**Setting strain along [1-100] under uniaxial stress so that GaP (wurtzite) has the wanted minimum direct gap**

We look for the strain along [1-100] under uniaxial stress that brings the minimum direct gap of GaP (wurtzite) to 1.267 eV, within 0.010 eV, calculating each setting with PBEsol in VASP. We can only run the calculations at 0, +0.5, +1 and +1.5 %.

First setting: +1.5 %. Result: 1.135 eV. The value from the first run, made at the extreme setting, is too low. With only one direction left, we take +1 % next. The result is 1.192 eV. Following a straight line through the two latest results, the target should lie near +0.34 %. The run at +0.5 %, the nearest setting, gives 1.246 eV. This moved in the right direction, though not far enough. The next run is further on, at 0 %, and gives 1.298 eV. The target of 1.267 eV lies between the results for 0 % and +0.5 %, which are neighbouring settings, but neither result is within the tolerance. The closest is +0.5 %, with 1.246 eV. A straight line between the two results reaches the target at about +0.30 %.